# Pressure as a handle on the mean nearest-neighbour distance of MgZnBrN (R3m)

Using MACE-MPA-0+D3(BJ) in MACE, we vary the pressure for MgZnBrN (R3m) until its mean nearest-neighbour distance comes to 2.2762 Å, within 0.0006 Å. Only the settings 0, 0.5, 1 and 1.5 GPa are available for runs.

Our first run is at 0 GPa. It yields 2.2780 Å. The current result is too high. We know that pressure usually brings the atoms closer together, so we move to 0.5 GPa, and the value there is 2.2751 Å. Neither 0 GPa nor 0.5 GPa gives a result within the tolerance, although the target of 2.2762 Å lies between them and no setting lies between the two. Of these, 0.5 GPa is closest, with 2.2751 Å. Drawing a straight line between the two results, the target would be reached at about 0.31 GPa.